**A target longitudinal speed of sound among crystals of space group P3m1 that contain sulfur**

Which of 13 crystals of space group P3m1 that contain sulfur has a longitudinal speed of sound of 4.158 km/s, within 0.060 km/s? To answer this, candidates are calculated one after another with PET-MAD-S 1.6 in UPET. Earlier calculations give the following values of mean nearest-neighbour distance for the candidates.

```
candidate,mean nearest-neighbour distance (Å)
Mg5HgTe3S3,2.58
MgHg7Se2S6,2.56
Hg2SeS,2.60
Zn2HgS3,2.38
Cd5Hg3SeS7,2.56
Mg2TeS,2.56
MgZn2Cd3S6,2.42
Zn2Cd3HgS6,2.44
CdHgSeS,2.60
Zn4TeSeS2,2.39
Mg6TeSe3S2,2.53
Zn2HgTe2S,2.58
CdHg2S3,2.56
```

Earlier results for crystals of space group P3m1 that contain sulfur show that those with a larger mean nearest-neighbour distance mostly have a lower longitudinal speed of sound. This was used to guide the choice of the next candidate.

1. We start with Hg2SeS, which gives a longitudinal speed of sound of 2.998 km/s.
2. This is too low, so a crystal with a smaller mean nearest-neighbour distance is next: MgZn2Cd3S6, whose mean nearest-neighbour distance is 2.42 Å. It gives 4.657 km/s.
3. Too high, so a crystal with a larger mean nearest-neighbour distance is tried: Zn2Cd3HgS6, at 2.44 Å, which gives 4.137 km/s.

The search stopped here, since this crystal gives the required value within the tolerance.